For Hf2GeSnO8 (Immm), the goal is a lattice parameter a of 6.2533 Å within 0.0030 Å, and the pressure that gives it is sought through PBE calculations in CP2K. The available settings were limited to 0, 2.5, 5, 7.5 and 10 GPa.

At 0 GPa, the first run yields 6.3143 Å. With the value too high, the choice of the next setting follows from the fact that pressure usually shortens the lattice parameters. It is 2.5 GPa, with a result of 6.2983 Å.

Drawing a straight line through the last two results puts the target at about 9.5 GPa. Of the available settings, 10 GPa is nearest, and it gives 6.2534 Å. With this value inside the tolerance, the search stops after three runs.

Below, the runs are collected in the order in which they were performed.

```
pressure (GPa)   a (Å)
0               6.3143
2.5             6.2983
10              6.2534
```